Longitudinal speed of sound of crystals of four elements: screening for a target value

Task: among 8 crystals of four elements, find one with a longitudinal speed of sound of 5.659 km/s ± 0.100 km/s. Candidates are calculated one by one with PET-MAD-S 1.6 in UPET. Earlier calculations give the mean nearest-neighbour distance of all candidates. They are collected in the following table.

| candidate | structure | mean nearest-neighbour distance (Å) |
|---|---|---|
| Ga4SbAs2P | Pm | 2.4409 |
| Y6ZnGaC2 | Fm-3m | 2.6318 |
| Sn2Pb3Se3S2 | R-3m | 3.0015 |
| Hf2TiCN2 | Pm | 2.2157 |
| Nb4Si2CN | P-3m1 | 2.3185 |
| Al4Ga2Sb5As | Cm | 2.6015 |
| ZrTaNb4N6 | Cm | 2.2324 |
| Ta2W3MoN6 | Amm2 | 2.1854 |

For crystals of four elements, a larger mean nearest-neighbour distance has mostly been found together with a lower longitudinal speed of sound in earlier results. The next candidate was selected on this basis.

The first candidate is ZrTaNb4N6. Its longitudinal speed of sound comes out as 7.635 km/s. Since the result is too high, Y6ZnGaC2 follows, its mean nearest-neighbour distance being larger at 2.6318 Å. It gives 5.674 km/s. This result meets the target of 5.659 km/s, so the crystal sought has been found, after two runs.